Finding the strain along [001] under uniaxial stress that gives Zn3Te2Se (I-4m2) a chosen volume per atom

For Zn3Te2Se (I-4m2), the volume per atom should reach 26.17 Å³, within 0.01 Å³. The task is to find the strain along [001] under uniaxial stress at which this happens. Each run is a PBEsol calculation in the unnamed plane-wave code. Runs are possible only at the following settings: -1.2, 0, +1.2 and +2.4 %.

The first calculation is at 0 %. The result is 25.99 Å³. So far the result is too low. Since stretching a crystal usually gives it more volume, the next setting should be +1.2 %. The run with +1.2 % gives 26.08 Å³.

I drew a straight line through the last two results. It meets the target at about +2.4 %. The nearest setting is +2.4 %, which gives 26.17 Å³. This result is within the tolerance of the target. The search ends here.